Log: work function of Cu2Sb2Se5 (single layer) as a function of biaxial strain in its plane

Using vdW-DF-cx in SIESTA, I vary the biaxial strain in its plane until the work function of Cu2Sb2Se5 (single layer) is 4.92 eV to within 0.01 eV. Before these runs, the structures were relaxed with PBE. My runs have to be done at one of -2, -1, 0, +1 and +2 %.

Run 1 at 0 %: 5.02 eV.

Too high. With a single point I cannot tell the direction, so I tried +2 % as well and got 5.12 eV.

The last two runs, joined by a straight line, point to about -2.0 %. The closest I can take is -2 %, which gives 4.92 eV.

Good enough: the result is within tolerance, and I made three runs in total.